Tuning the strain normal to the plane of V2O3 (R-3m) by biaxial strain in the (0001) plane

For V2O3 (R-3m), the biaxial strain in the (0001) plane that gives a strain normal to the plane of 2.997 %, within 0.500 %, is sought with PBEsol calculations in GPAW. Available settings for runs: -1.6, -0.8, +0.8 and +1.6 %, and none in between.

The first run, at -0.8 %, gives 2.038 %. It is known that a crystal that is stretched in a plane usually gets thinner across it. With the current value too low, the next setting is -1.6 %, giving 4.399 %. The target of 2.997 % lies between the results for -1.6 % and -0.8 %, the two neighbouring settings, and is matched by neither within tolerance, so no setting is found. -0.8 % is closest, with 2.038 %. A linear estimate between them gives about -1.12 %.